This section determines which share of O replaced by S brings the formation energy of ZrTi3O8 (Cmmm) to −1.7731 eV/atom within 0.0400 eV/atom, using PBEsol in VASP. Calculations are available only at 0, 25, 62.5, 75 and 100 %.

A first calculation at 62.5 % yields −1.8808 eV/atom. The result lies below the target. To find out which way to move, a second run is made at 25 %, giving −2.5555 eV/atom. Reversing the direction of the last step, the next run at 100 % gives −1.2781 eV/atom. A linear estimate from the last two runs places the target near 71 %. The closest setting that can be used is 75 %, and it yields −1.6807 eV/atom. Between 62.5 % and 75 % no further setting is available, and neither of their results lies within the tolerance of the target value. The target, −1.7731 eV/atom, would be reached at about 69 % on a straight line between them. The closest result is that of 75 %, −1.6807 eV/atom.